## Screening crystals of space group F-43m for a target transverse speed of sound

From a set of 13 crystals of space group F-43m, a crystal with a transverse speed of sound of 2.8 km/s is sought, with a tolerance of 0.1 km/s. The transverse speed of sound is computed for one candidate at a time using PBEsol in VASP 6.6.1. Earlier calculations provide the volume per atom for every candidate, as summarised in the following table.

```
candidate  volume per atom (Å³)
BeFeNiSi                    9.6
CsRbPdCl6                  27.9
Na2AgSn                    21.7
HfSi4GeN8                   9.4
TaW2Mo                     16.0
Na2CdPb                    24.8
Mg4TiSiO8                  10.0
BeMoO4                     19.7
LiMgPdSn                   16.6
Li2AlRu                    13.1
SiSn6O8                    18.1
MgAl4CdS8                  19.0
Cd4SiSnO8                  12.9
```

Earlier results for crystals of space group F-43m show that those with a larger volume per atom mostly have a lower transverse speed of sound. This relation is used to guide the choice of candidates.

The search begins with BeFeNiSi. Its transverse speed of sound is calculated to be 4.2 km/s.

Being above the target, this result points to a crystal with a larger volume per atom. LiMgPdSn, whose volume per atom is 16.6 Å³, gives 2.5 km/s.

From the last two results, a linear estimate indicates a volume per atom of approximately 15.4 Å³. The next candidate is therefore TaW2Mo (16.0 Å³), with the result 2.8 km/s.

With this result the search is complete after three runs. The crystal matches 2.8 km/s within the tolerance.